## Effect of pressure on the maximum zone-centre phonon frequency without LO shift of TiB2 (P6/mmm)

At which pressure does the maximum zone-centre phonon frequency without LO shift of TiB2 (P6/mmm) reach 949.04 cm⁻¹, within 3.00 cm⁻¹? Calculations with PBEsol in Quantum ESPRESSO answer this question. Calculations can only be run at 0, 4, 8, 12 and 16 GPa.

With the first setting, 16 GPa, the value is 963.99 cm⁻¹.

Because the opening run already used the outermost setting and came out too high, the search could move in one direction only. The next run used 12 GPa, with the result 949.49 cm⁻¹. Since the result falls within the tolerance of the target, the search ends.